### Screening crystals that contain iron for a prescribed formation energy

Which of the 17 crystals that contain iron has a formation energy of −0.411 eV/atom? A result within 0.070 eV/atom is accepted, and the formation energy is obtained for each candidate separately from PBEsol calculations in SIESTA 5.4.2. For each candidate, the mean nearest-neighbour distance has been calculated previously. These values are collected in the table.

| candidate | structure | mean nearest-neighbour distance (Å) |
|---|---|---|
| Zn5FeTe6 | P3m1 | 2.64 |
| LaFe2Ge2 | I4/mmm | 2.51 |
| Fe4Co5Ni | Cmmm | 2.41 |
| Fe2PO5 | I4_1/amd | 1.73 |
| FeNi3 | Pmmm | 2.46 |
| SrCdFeBi | I4/mmm | 2.97 |
| MnFeBiSbO6 | R3 | 2.01 |
| MnFeSb2O6 | R3 | 1.99 |
| NbFeSn2O6 | P4/mmm | 2.09 |
| Sr2MnFeO6 | P4/mmm | 2.05 |
| FeCo2 | C2/m | 2.44 |
| NaFeO2 | R-3m | 2.13 |
| MnFeO2 | I4_1/amd | 2.14 |
| Fe4Co5Pt | Cmmm | 2.41 |
| MnFePt6 | P4/mmm | 2.72 |
| Nb4FeSi | P4/mcc | 2.55 |
| FePt | WC type | 2.66 |

Earlier results for crystals that contain iron show that those with a larger mean nearest-neighbour distance mostly have a higher formation energy. This is used to guide the choice of the next candidate.

1. For Fe2PO5, taken first, the formation energy comes out as −1.775 eV/atom.
2. As the result is too low, MnFeO2 is taken next, its mean nearest-neighbour distance of 2.14 Å being larger. The calculation gives −1.248 eV/atom.
3. Drawing a straight line through the two most recent results places the target near a mean nearest-neighbour distance of 2.79 Å. The candidate closest to this is MnFePt6 (2.72 Å), which yields −0.272 eV/atom.
4. From a linear estimate based on the last two results, the target should be met at a mean nearest-neighbour distance near 2.64 Å. The closest candidate left is Zn5FeTe6, with 2.64 Å, for which −0.124 eV/atom is obtained.
5. Against expectation, Zn5FeTe6 has taken the search further from the target. Thus the mean nearest-neighbour distance alone does not decide the outcome, and further candidates must be tried. As the result is too high, LaFe2Ge2 is taken next, its mean nearest-neighbour distance of 2.51 Å being smaller. The calculation gives −0.449 eV/atom.

This result is within the tolerance of the target, so the search among the crystals is complete.